The aim is to identify, from 10 crystals of space group P3m1 that contain arsenic, a crystal whose minimum direct gap equals 0.6 eV with a tolerance of 0.1 eV. Candidates are calculated one after another with PBEsol+D3(BJ) in GPAW 26.7.0. The candidates are listed below together with their mean nearest-neighbour distance, as obtained in earlier calculations.

| candidate | mean nearest-neighbour distance (Å) |
|---|---|
| GaIn2AsP2 | 2.4545 |
| Al4Ga2As5P | 2.4153 |
| Ga3AsP2 | 2.3678 |
| AlGaSbAs | 2.4918 |
| Al3Sb2As | 2.5380 |
| In3AsP2 | 2.5316 |
| B3SbAsP | 2.0265 |
| Al2GaAsP2 | 2.3662 |
| Al3AsP2 | 2.3657 |
| B3AsP2 | 1.9558 |

Previous results for crystals of space group P3m1 that contain arsenic reveal an inverse correlation: those with a larger mean nearest-neighbour distance mostly exhibit a smaller minimum direct gap. This informs the order of evaluation.

For the first candidate, Al3AsP2, the calculated minimum direct gap is 2.4 eV. With the value too high, a larger mean nearest-neighbour distance is sought, and Al3Sb2As (2.5380 Å) is selected. It returns 0.5 eV. The target is reproduced within the tolerance, and this crystal is accordingly selected.